Search over 13 crystals that contain carbon for a bulk modulus of 265.8 GPa, within 7.0 GPa. One MACE-MPA-0 calculation per candidate, run in MACE.

From earlier calculations, the formation energy of each candidate is known:

| candidate | structure | formation energy (eV/atom) |
|---|---|---|
| TiTa3C4 | Pm-3m | -0.749 |
| NbC | zinc blende | 0.012 |
| Zr4Hf2C3N3 | Cm | -1.421 |
| ZrMoCS | P-6m2 | -0.791 |
| Si6SnC | Pm | 0.178 |
| Fe3C2 | Pnma | 0.149 |
| Ta3W3C4 | P3m1 | -0.257 |
| TaNb5C6 | P-6 | -0.087 |
| FeCo2SnC | P4/mmm | -0.012 |
| TaSiC2 | Pm | -0.005 |
| Ta2Nb4C3 | Cm | -0.565 |
| Si3GeSnC5 | C222_1 | 0.101 |
| ZrTaPC | P4/mmm | -0.545 |

Earlier results for crystals that contain carbon show that those with a higher formation energy mostly have a lower bulk modulus. This guides the choice of the next candidate.

The search starts at NbC, which gives a bulk modulus of 135.6 GPa. Too low, so a crystal with a lower formation energy is next: ZrMoCS (formation energy -0.791 eV/atom). It gives 166.5 GPa. Below target. Next is Zr4Hf2C3N3, with a lower formation energy of -1.421 eV/atom: 268.1 GPa. This crystal matches the target within the tolerance, which ends the search after three runs.